### Screening crystals of space group P-3m1 for a target linear thermal expansion coefficient at 300 K

Among 10 crystals of space group P-3m1, one with a linear thermal expansion coefficient at 300 K of 20 ×10⁻⁶/K within 1 ×10⁻⁶/K is sought. PBEsol calculations in VASP, one candidate at a time. Earlier calculations give the bulk modulus of each candidate:

| candidate | bulk modulus (GPa) |
|---|---|
| Sc2AlN3 | 225.1 |
| RbAu3Se2 | 15.8 |
| InAg2Au | 103.4 |
| CaBe2As2 | 75.0 |
| Sn3TeSe2 | 53.0 |
| Sc3Au2Rh | 125.9 |
| La2SO2 | 107.9 |
| La2O3 | 124.1 |
| Al3Pt2 | 166.8 |
| Ca3Bi2 | 32.7 |

Among crystals of space group P-3m1, those with a higher bulk modulus have mostly had a smaller linear thermal expansion coefficient at 300 K in earlier results, which guides the search.

La2O3 first. Its linear thermal expansion coefficient at 300 K comes out as 13 ×10⁻⁶/K.

Since the result falls short, the next pick has a lower bulk modulus: CaBe2As2 at 75.0 GPa, yielding 11 ×10⁻⁶/K.

For CaBe2As2 the value went the wrong way, so bulk modulus is not the only factor. Continuing. Since the target is undershot, the next candidate is RbAu3Se2, whose bulk modulus is lower at 15.8 GPa, and it returns 35 ×10⁻⁶/K.

Linear estimate for bulk modulus: about 52.8 GPa. Next Sn3TeSe2, the nearest remaining at 53.0 GPa: 21 ×10⁻⁶/K.

This crystal is the one looked for, and the search ends here.